For CdAs2 (I4_122), we look for the biaxial strain in the (001) plane at which the mean nearest-neighbour distance comes to 2.5461 Å, within 0.0006 Å. Each run is a calculation with r2SCAN in VASP. Calculations are available only at the following settings: -1, 0, +1 and +2 %.

The search begins at +1 %, where the result is 2.5415 Å. The value so far is too low. Since stretching a crystal usually moves its atoms apart, the next setting should lie on the side this indicates, so we try +2 %. It gives 2.5458 Å. This meets the target. At +2 % the value is 2.5458 Å, and the search took two runs.